## Mean nearest-neighbour distance of AgBiPCl (single layer) as a function of biaxial strain in its plane

This section determines the biaxial strain in its plane at which the mean nearest-neighbour distance of AgBiPCl (single layer) reaches 2.624 Å, within 0.001 Å, using r2SCAN calculations in VASP. Runs can be carried out at -1, 0, +1 and +2 %, and at no other setting.

A first calculation at 0 % yields 2.629 Å.

Physical reasoning fixes the next step. The present value is too high, and stretching a crystal usually moves its atoms apart, so the search continues with −1 %, giving 2.624 Å. This is within the tolerance, and the search ends after two runs.